It was to be determined which of 11 films that contain rubidium has an ionisation energy of 7.061 eV within 0.200 eV. Candidates were calculated one after the other using Quantum ESPRESSO at the LDA level. For each candidate, the band gap was determined in earlier calculations. These values are listed in the following table.

```
candidate         crystal structure                     film  band gap (eV)
RbLiO(11-20)               P6_3/mmc                    3.4 Å           0.96
RbScO2(11-20)                  R-3m                    8.0 Å           2.37
RbAgF2(001)                       –  11 Å, Ag at the surface           1.65
RbKCl2(110)                  P4/mmm                   12.5 Å           4.82
RbGaBrF3(100)                     –   7 Å, Br at the surface           4.04
RbLaF4(11-20)                  R-3m                    6.2 Å           5.72
RbFeMo2O8(10-10)              P-3m1                    9.7 Å           0.51
RbF(001)                  rock salt                    8.2 Å           5.10
RbKF2(001)                        –   11 Å, K at the surface           5.39
RbGaF4(100)                       –    7 Å, F at the surface           5.38
RbKNa2H4(110)                     –  10 Å, Rb at the surface           2.31
```

In earlier results for films that contain rubidium, candidates with a larger band gap mostly showed a higher ionisation energy as well. The search is directed accordingly.

For RbGaF4(100), calculated first, the result was 8.901 eV. A result above the target was obtained, so RbGaBrF3(100) was selected, having a smaller band gap of 4.04 eV. The calculation gave 7.210 eV. This crystal meets the tolerance and is recorded as the result of the search, which required two runs.